At what thickness of a film with (100) faces does the minimum direct gap of GeO2 (rutile) come to 1.87 eV, within 0.04 eV? The runs below, done with RPBE in PySCF, answer this. The structures used here come from an earlier relaxation with PBE, not with the method used for these values. Keep in mind that we can run it at 4.5, 6.7, 8.9 and 11.2 Å, and at no other setting.

Starting at 6.7 Å, the result was 2.12 eV.

This is above the target, but a single run doesn't show which way to move. A second run at 11.2 Å gave 1.69 eV.

The results at 6.7 Å and 11.2 Å bracket the target, so the next run was at 8.9 Å. It gave 1.86 eV.

That meets the target within the tolerance, so there was no need to go further. In all, the search used three runs.